Step by step: reaching a chosen density in BiFeO3 (R3c) by changing the strain along [0001] under uniaxial stress

At which strain along [0001] under uniaxial stress does the density of BiFeO3 (R3c) reach 8.637 g/cm³, within 0.004 g/cm³? We answer this with calculations using PBEsol in the unnamed plane-wave code. Runs are available at -1.5, -1, -0.5 and 0 % and at no other settings.

Our starting point is -0.5 %, which gives 8.607 g/cm³. It helps to recall that stretching a crystal usually lowers its density. With the value too low, this points us toward -1.5 %, which gives 8.665 g/cm³. The straight line through our last two points crosses the target near -1.02 %. Running at -1 %, the closest setting, gives 8.636 g/cm³. We are now close enough to the target of 8.637 g/cm³, and the search is complete after three runs.